# Finding the strain along [11-20] under uniaxial stress at which NbB2 (P6/mmm) reaches a wanted volume per atom

We look for the strain along [11-20] under uniaxial stress at which NbB2 (P6/mmm) has a volume per atom of 9.268 Å³ (to within 0.010 Å³), using PET-MAD-S 1.6 in UPET 0.3.1. Runs can be performed at -2, -1, 0, +1 and +2 %, but not at any intermediate setting.

We start at 0 %, which gives 9.322 Å³. So far the value is too high. We know that stretching a crystal usually gives it more volume, so the search continues with -2 % and obtains 9.226 Å³. Drawing a straight line through the latest two points puts the target near -1.1 %. At -1 %, the closest setting, the result is 9.272 Å³. That result meets the target of 9.268 Å³ within the tolerance, and we stop after three runs.

Here is the full list of runs, in the same order as they were made.

<table>
<tr><th>strain (%)</th><th>volume per atom (Å³)</th></tr>
<tr><td>0</td><td>9.322</td></tr>
<tr><td>-2</td><td>9.226</td></tr>
<tr><td>-1</td><td>9.272</td></tr>
</table>